Tuning the volume per atom of Mg2Zn5CdO8 (Cm) by biaxial strain in the (001) plane

To establish the biaxial strain in the (001) plane at which the volume per atom of Mg2Zn5CdO8 (Cm) equaled 12.020 Å³ to within 0.009 Å³, a series of LDA calculations was run in SIESTA 5.4.2. Only the settings -1, -0.5, 0, +0.5 and +1 % were available for the calculations.

At −0.5 %, the initial run resulted in 11.888 Å³. The value obtained so far was too low. Since stretching a crystal usually gives it more volume, the search moved to 0 %, which gave 11.932 Å³. A straight line through the last two runs reached the target at about +1.00 %. The nearest available setting, +1 %, gave 12.017 Å³. The result was accordingly accepted as matching the target of 12.020 Å³, and the search was stopped.